The question here is at which share of Se replaced by S the density of Sb2Se3 (Pnma) reaches 5.295 g/cm³, to within 0.070 g/cm³. We answer it with MACE-MPA-0+D3(BJ) calculations in MACE 0.3.16. Keep in mind that the search is limited to the settings 0, 33.3, 66.7, 91.7 and 100 %, because runs can only be carried out at these.

The first run, at 91.7 %, gives 4.803 g/cm³. The value is too low so far. Since one result says nothing about the direction, we try a second setting, 33.3 %, and obtain 5.438 g/cm³. The target lies between the results at 33.3 % and 91.7 %, so we next try 66.7 %, which lies between them. It gives 5.109 g/cm³. We were not able to reach the target within the tolerance. It lies between the results for 33.3 % and 66.7 %, two neighbouring settings, and no setting exists between them. The best we can report is 33.3 %, with 5.438 g/cm³. A linear estimate places the target of 5.295 g/cm³ at about 47.8 %.